**Dependence of the transverse speed of sound of Si (diamond) on share of Si replaced by Ge**

The search determines the share of Si replaced by Ge at which the transverse speed of sound of Si (diamond) reaches 4.75 km/s to within 0.06 km/s, using Tersoff calculations in LAMMPS. Results are available solely for 0, 12.5, 50 and 75 %.

Initially, at 75 %, the value is 3.51 km/s.

Since the result at the extreme setting was already too low, the search continues on the one remaining side with 50 %, which gives 3.81 km/s.

The last step went the right way but not far enough, so 12.5 % is next, giving 4.39 km/s.

Continuing in the same direction to 0 % gives 4.71 km/s.

This meets the target within the tolerance and concludes the search.

The table below gives every run in sequence.

| share replaced (%) | transverse speed of sound (km/s) |
|---|---|
| 75 | 3.51 |
| 50 | 3.81 |
| 12.5 | 4.39 |
| 0 | 4.71 |